Locating a chosen bulk modulus within crystals that contain lead

I looked for a crystal among 9 crystals that contain lead with a bulk modulus of 78 GPa, within 2 GPa, calculating the bulk modulus for one candidate at a time with AM05 in SIESTA 5.4.2.

The formation energy of each candidate is known from earlier calculations and is listed below.

| candidate | structure | formation energy (eV/atom) |
|---|---|---|
| Cd2AgAuPb2 | F222 | 0.00 |
| InPbI3 | Cmcm | -0.84 |
| Cd2AuPtPb2 | F222 | -0.09 |
| CsPbIF2 | P4/mmm | -2.00 |
| Cu2PbS2 | I4/mmm | -0.25 |
| Pb2SeS | P4/mmm | -0.61 |
| Mg3PbSe2S2 | Cmmm | -1.10 |
| Cd2NiAuPb2 | F222 | 0.07 |
| Hg3PbS4 | P-43m | -0.39 |

To choose among the candidates, I relied on earlier results for crystals that contain lead: in these, the bulk modulus is mostly higher where the formation energy is higher.

Starting with Mg3PbSe2S2, I obtain 61 GPa. To raise the result, I turned to Pb2SeS, which has a higher formation energy of -0.61 eV/atom. Its result is 53 GPa. Against the rule of thumb, Pb2SeS moved the result away from the target. The formation energy evidently does not determine the outcome alone, and the search continued. Since the result falls short of the target, the next candidate has a higher formation energy. I took Cd2AgAuPb2 (0.00 eV/atom) and obtained 68 GPa. Because this is too low, I picked Cd2NiAuPb2 next, with a higher formation energy (0.07 eV/atom). The calculation yields 77 GPa. This crystal is therefore the one I was looking for.